The aim is to find the pressure at which the lattice parameter a of YNbCoAu (Amm2) equals 4.074 Å to within 0.004 Å. Calculations were performed with r2SCAN in GPAW. Calculations are available only at 0, 3, 6 and 12 GPa.

The initial calculation at 0 GPa yields 4.003 Å. An end setting was used first and its value is too low. Only one side is left to search, and 3 GPa comes next, with 4.038 Å. A linear estimate based on the last two runs gives about 6.1 GPa. Of the available settings, 6 GPa is closest. It yields 4.061 Å. The value approached the target but did not reach it. The next run, at 12 GPa, yields 4.076 Å. This is within the tolerance, and the search ends after four runs. The setting that would give exactly 4.074 Å, interpolated between the runs, is about 11.20 GPa.